Using the unnamed code with PBE+D3(BJ), I determine at which pressure the lattice parameter c of Al4Te2SeS (P3m1) is 15.898 Å, to within 0.060 Å. My calculations are restricted to the settings 0, 2, 4 and 8 GPa, so I cannot evaluate any value in between.

At 0 GPa, the first calculation yields 16.478 Å. The last run left the value too high. Given that pressure usually shortens the lattice parameters, the next setting should be 2 GPa. With it I get 15.933 Å. This is close enough to 15.898 Å, so no further run is needed.